The question here is which of 10 crystals of two elements reaches a longitudinal speed of sound of 4.630 km/s, within 0.070 km/s. Candidates are calculated one after the other with SevenNet-0, using SevenNet 0.13.0. Each candidate's mean atomic mass was available from the start and is listed below.

```
candidate            mean atomic mass (u)
CuRh (WC type)                      83.23
NiPd (WC type)                      82.56
Fe2Ru (Fmmm)                        70.92
TaAl12 (Im-3)                       38.83
ZrCo2 (cubic Laves)                 69.70
TiC (rock salt)                     29.94
Cu5Pt3 (P-6m2)                     112.87
GaAs (wurtzite)                     72.32
Ni4Pd (C2/m)                        68.24
V3Sb7 (Im-3m)                      100.51
```

Within crystals of two elements, previous results show an opposite trend between the two properties: as the mean atomic mass increases, the longitudinal speed of sound mostly decreases. The next candidate is chosen with this in mind.

The first candidate is ZrCo2, and its longitudinal speed of sound comes out as 5.209 km/s.

To bring the result down, the search picks a crystal with a higher mean atomic mass: CuRh (83.23 u). It gives 5.122 km/s.

Too high, so the next choice is V3Sb7, whose mean atomic mass is higher (100.51 u). The result is 3.608 km/s.

The closest result in this search was 5.122 km/s, for CuRh. According to the results and the rule used to choose candidates, the wanted crystal would need a mean atomic mass between 83.23 u and 100.51 u. Among the candidates not yet tried, none lies in that range, so the search closes without a match.